**Progress on finding the thickness of a film with (100) faces that gives HfO2 (P4_2/nmc) the wanted electron affinity**

Using PBEsol in Quantum ESPRESSO 7.5, we searched for the thickness of a film with (100) faces that brings the electron affinity of HfO2 (P4_2/nmc) to 2.26 eV, with a tolerance of 0.01 eV. All calculations start from structures that had previously been relaxed with PBE. The set of settings we were able to run comprises 3.6, 5.4, 7.2 and 9 Å and nothing else.

Our starting point was 7.2 Å, where the calculation gave 2.10 eV.

The result lay too low. To learn which way to move, we ran a second calculation at 3.6 Å, giving 2.25 eV.

Since this is within the tolerance, the search was complete.